## Searching crystals of space group Pmm2 for a target effective hole mass

This section searches 13 crystals of space group Pmm2 for an effective hole mass of 1.20 mₑ within 0.10 mₑ. Each candidate is calculated in turn with r2SCAN in VASP 6.6.1.

Earlier calculations give the band gap of each candidate, as the following table lists.

| candidate | band gap (eV) |
|---|---|
| Mg8Te7Se | 2.82 |
| KLuZr2O6 | 4.22 |
| CsRb3Na2O6 | 1.19 |
| ScCuSeS | 1.35 |
| MgCdHg2Se4 | 0.58 |
| BaCaAsI | 0.88 |
| MgCdHg2S4 | 1.05 |
| HfPbBi2O6 | 1.24 |
| AlGa3P3N | 0.99 |
| AlGa3P4 | 1.89 |
| CaMgAsBr | 1.47 |
| Cd8Te7Se | 1.02 |
| MgCdHg2Te4 | 0.64 |

For crystals of space group Pmm2, earlier results link a larger band gap to a mostly larger effective hole mass, and the search relies on this link.

Our first calculation, for MgCdHg2Se4, gives an effective hole mass of 0.17 mₑ. We continue with ScCuSeS, whose band gap is larger at 1.35 eV, because the last result is too low. This yields 1.17 mₑ. The result matches the target within the tolerance, which identifies this crystal as the one sought.